Which of the crystals of space group Cmmm has the wanted formation energy

The aim is to find, among 14 crystals of space group Cmmm, one with a formation energy of -3.1944 eV/atom, within 0.1000 eV/atom. Candidates are calculated one by one with PBE in Quantum ESPRESSO. Candidates with their known mean atomic mass:

```
candidate   mean atomic mass (u)
La2YAl3O9                  39.44
MgPd3                      85.89
Co3Ni2Pd5                  82.63
Ti6CN5                     30.77
CuPt                      129.31
NbWO4                      56.79
TaAlO4                     45.32
Ti2Sn3O10                  40.79
Hf4CN                     123.33
Sr4RuMoO8                  48.25
TiNbO4                     34.13
Ta2MoS8                    64.94
HfTiO4                     48.39
TiAl8CuRh2                 44.42
```

Earlier results for crystals of space group Cmmm suggest that a higher mean atomic mass usually comes with a higher formation energy. The search uses this.

First: CuPt. Result: -0.0980 eV/atom. Above the target. HfTiO4 has a lower mean atomic mass, 48.39 u, and gives -3.2105 eV/atom. This is the crystal that was looked for, so the search ends.